We want the lattice parameter a of NiSi2 (fluorite) to come to 5.768 Å, give or take 0.020 Å, and we look for the share of Ni replaced by Pt that does this. Each run is an r2SCAN calculation in VASP 6.6.1. Our choice is restricted to 0, 25, 50, 75 and 100 %, because these are the only settings at which a run can be done.

We start at 50 % and obtain 5.586 Å.

The value is below the target, but one run does not show the direction. So we try 0 %, which gives 5.385 Å.

A linear estimate from the last two runs puts the target near 95 %. We run at 100 %, the closest available setting, and get 5.764 Å.

That is within the tolerance, and the search ends here.